## Adjusting share of Si replaced by V to reach a set lattice parameter c for MgZnSi2O6 (R3)

The aim is to find the share of Si replaced by V at which the lattice parameter c of MgZnSi2O6 (R3) comes to 13.875 Å, within 0.001 Å, using PET-OMat-S calculations in UPET. Calculations can be carried out only at the following settings: 0, 7.14, 12.5 and 25 %.

Starting at 7.14 %, the result is 13.884 Å.
Since the value is too high and a single run gives no direction, a second run follows at 12.5 %, giving 13.888 Å.
Since the last step went the wrong way, the next run is made at 0 % instead, giving 13.874 Å.
The search is complete, since this value is within the tolerance.